**Which of the crystals that contain tellurium has the target effective electron mass?**

This search covers 12 crystals that contain tellurium. The goal is an effective electron mass of 0.425 mₑ within 0.010 mₑ, and we calculate candidates one at a time using PBEsol in VASP. For each candidate, the band gap from earlier calculations is as follows.

```
candidate       structure  band gap (eV)
Mg3ZnCd4Te5Se3         Pm          0.883
NaGaTeS               R3m          0.854
Al2Ga2GeSb2Te          C2          0.606
Mg4TeSeS2            Imma          0.742
NaAlTe2            I4/mcm          1.230
NaSbTeSe              R3m          0.778
BaPTe3             P2_1/c          0.960
ZnTeH4N2             P2_1          2.244
Be7HgTe8               Pm          1.036
Zn5TeSe4             Imm2          0.878
AlGaTeSeS              Cc          1.819
MgCd4Te3Se2         I-4m2          0.709
```

In earlier results for crystals that contain tellurium, the ones whose band gap is larger mostly have an effective electron mass that is larger, so the band gap is a useful guide here.

Our first calculation is for Be7HgTe8 and gives 0.262 mₑ. Too low a value calls for a larger band gap. The candidate AlGaTeSeS, with 1.819 eV, is calculated next and gives 0.360 mₑ. Below the target. ZnTeH4N2 has a larger band gap, 2.244 eV, and gives 0.419 mₑ. This crystal meets the requirement, which finishes the search after three runs.